## Finding the biaxial strain in the (001) plane that gives PtSn4 (Ccce) a chosen density

In this search, the setting that changes is the biaxial strain in the (001) plane, and the goal is a density of 9.18 g/cm³ for PtSn4 (Ccce), within 0.01 g/cm³. All runs use r2SCAN in VASP 6.6.1. Only the following settings can be computed: 0, +0.5, +1 and +1.5 %.

The first run, at 0 %, gives 9.29 g/cm³. The value so far is too high. Since stretching a crystal usually lowers its density, the next setting to try is +1 %, on the side this points to. It gives 9.18 g/cm³. The value now falls within the accepted range around the target, so the search is complete after two runs.